This section searches 15 single layers for one whose electron affinity is 5.6 eV, within 0.1 eV. Each candidate is calculated separately with PBEsol in Quantum ESPRESSO 7.5. The table below lists the band gap of each candidate as obtained in earlier calculations.

```
candidate,band gap (eV)
AlIn2Se3,1.93
ZrSnN2Cl2,1.35
Sc2Ge2S5,0.85
Ge3Sb2O9,4.08
Zr4TeSe3S4,0.31
CaMg2I6,3.60
RhSbS4,0.21
MnCl2,1.56
W2MoSe6,1.62
WSeC,0.00
AlS,2.04
CdGeCl6,2.69
VReTe4,0.72
Cu2WS4,1.62
CdMoTeO6,3.21
```

Among single layers, earlier calculations indicate that those with a larger band gap generally have a smaller electron affinity, and the selection was made on this basis.

For the first candidate, MnCl2, the electron affinity comes out as 4.6 eV. The value falls short of the target. The next candidate therefore has a smaller band gap: RhSbS4, at 0.21 eV, which gives 5.5 eV. Its value lies within the tolerance, and it is thus the crystal sought.